Among 14 crystals of three elements, a crystal is sought whose minimum direct gap equals 2.117 eV to within 0.200 eV. Candidates are calculated one after the other with HSE06@PBE in GPAW 26.7.0. The calculations were performed on structures relaxed beforehand with PBE. The table below lists the candidates together with their mean atomic masses, which are already known.

| candidate | mean atomic mass (u) |
|---|---|
| Na2PtO3 (Fddd) | 48.2 |
| Zr2HfO6 (C2) | 50.8 |
| Al2InSb3 (Imm2) | 89.0 |
| AlAgO2 (R3m) | 41.7 |
| GeSnN2 (Ima2) | 54.8 |
| AlBi3O6 (Cm) | 75.0 |
| HfSnO4 (P4/mmm) | 60.2 |
| BaPbO2 (P4/mmm) | 94.1 |
| K2PtCl6 (Fm-3m) | 54.0 |
| YAlO3 (cubic perovskite) | 32.8 |
| Rb2SeBr6 (Fm-3m) | 81.0 |
| Al3InP4 (P3m1) | 40.0 |
| Ge5SnN8 (F-43m) | 42.4 |
| Ag2ICl (R-3m) | 94.5 |

For crystals of three elements, earlier results indicate that the minimum direct gap is mostly smaller where the mean atomic mass is higher. The choice of the next candidate follows this.

The search begins with Na2PtO3, which gives 3.153 eV. This is too high, so a crystal with a higher mean atomic mass is taken next: GeSnN2, whose mean atomic mass is 54.8 u. It gives 2.174 eV. This crystal is the one looked for, and no further candidates need to be examined.